**Finding a wanted Debye temperature among crystals that contain strontium**

The search covers 11 crystals that contain strontium, with the goal of a Debye temperature of 689.19 K to within 20.00 K. Candidates are calculated one by one with PET-MAD-S 1.6+D3(BJ) as implemented in UPET 0.3.1.

The table below lists the mean nearest-neighbour distance of each candidate, taken from earlier calculations.

```
candidate,structure,mean nearest-neighbour distance (Å)
BaSrCa2N2Cl2,R3m,2.6400
BaSr7Zn4S12,Pm,2.5560
SrS,rock salt,3.0077
SrZrO3,cubic perovskite,2.2371
SrTiO3,cubic perovskite,2.1077
SrV2O6,Fm-3m,1.9482
Ba7SrZn4S12,Pm,2.6048
SrO,rock salt,2.5719
SrCa2AsN,P4/mmm,2.5947
BaSrBi,Imm2,3.4886
Ba3SrF8,Pm-3m,2.5742
```

Earlier results for crystals that contain strontium show that those with a larger mean nearest-neighbour distance mostly have a lower Debye temperature. This guides the choice of candidates.

The search begins with SrCa2AsN, and the calculation gives 419.55 K.

This is too low, so the next candidate should have a smaller mean nearest-neighbour distance: SrV2O6, with 1.9482 Å. It gives 791.06 K.

Drawing a straight line through the two most recent results points to a mean nearest-neighbour distance near 2.1255 Å. Among the crystals left, SrTiO3, at 2.1077 Å, is nearest, and its result is 693.31 K.

This is close enough to the target of 689.19 K, and the search among the crystals ends here.